Among 12 films that contain selenium, a crystal with a surface energy of 0.146 J/m² ± 0.010 J/m² is sought. Candidates are calculated one after another using VASP at the PBEsol level.

Earlier calculations provide the mean nearest-neighbour distance for every candidate, as shown below.

| candidate | crystal structure | film | mean nearest-neighbour distance (Å) |
|---|---|---|---|
| CdSe(110) | zinc blende | 8.6 Å | 2.59 |
| Pd2TeSe3(100) | P2_1 | 18.9 Å | 2.54 |
| TlNi2Se2(101) | I4/mmm | 7.3 Å | 2.36 |
| Zn2HgTe2Se(100) | Imm2 | 8.6 Å | 2.54 |
| ZnIn2Se4(101) | I-42m | 15.3 Å | 2.48 |
| Mg3Se2S(010) | Cmc2_1 | 7.2 Å | 2.43 |
| PdSeS(001) | P2_1/c | 5.6 Å | 2.24 |
| Ag4TeSe(010) | Pc | 8.7 Å | 2.61 |
| Cu2SeBr(11-20) | R3m | 3.9 Å | 2.29 |
| KHgSe(001) | C2/m | 21.7 Å | 2.93 |
| MgZn3CdSe5(11-20) | R3m | 4.1 Å | 2.40 |
| Pb4Se3S(110) | P4/mmm | 12.1 Å | 2.82 |

In earlier results for films that contain selenium, the mean nearest-neighbour distance and the surface energy mostly move in opposite directions: a larger mean nearest-neighbour distance goes with a lower surface energy. This trend is used in selecting the next candidate.

The search begins with PdSeS(001), giving 0.664 J/m². To bring the value down, the search moved to a larger mean nearest-neighbour distance: KHgSe(001), with 2.93 Å, gave 0.150 J/m². The value falls within the tolerance, so the search was stopped at this crystal.